Sought: a crystal among 13 single layers with an electron affinity of 3.65 eV, to within 0.07 eV. Calculations use PBE0@PBE in GPAW, one candidate after another. Geometries come from a prior relaxation with PBEsol. The following values of band gap for the candidates come from earlier calculations.

| candidate | band gap (eV) |
|---|---|
| NaInI4 | 3.1 |
| PbP | 1.6 |
| LiIO4 | 5.6 |
| NbSeSCl2 | 3.0 |
| BiCl3 | 5.1 |
| SnSe2 | 2.1 |
| BaSrI2F2 | 6.3 |
| LiBrO4 | 6.4 |
| Sn3SO6 | 3.8 |
| SnSO4 | 6.3 |
| NbSeSI2 | 2.9 |
| PtSnS4 | 2.8 |
| BiSbTeSe2 | 1.9 |

Among single layers, a larger band gap mostly goes with a smaller electron affinity, according to earlier results. The choice of candidate follows this.

1. The first candidate is SnSe2, and its electron affinity comes out as 4.72 eV.
2. That lies above the target. Choosing a larger band gap leads to BiCl3, at 5.1 eV, which gives 3.65 eV.

This crystal meets the target within the tolerance, which ends the search.